## Tuning the density of Sb2Se3 (Pnma) through the biaxial strain in the (100) plane

In this exercise we ask at which biaxial strain in the (100) plane the density of Sb2Se3 (Pnma) reaches 5.92 g/cm³, within 0.01 g/cm³. We answer the question with PBE+D3(BJ) calculations in VASP. You are limited to the settings 0, +1, +2 and +3 %, and no runs can be made at values in between.

As a starting point we take 0 %, and the result is 6.06 g/cm³.

Since the value is too high and stretching a crystal usually lowers its density, there is no need to test settings on the other side. The next run, at +2 %, produces 5.92 g/cm³.

Since the value now falls within the tolerance, no further runs are needed, and the search finishes after two runs.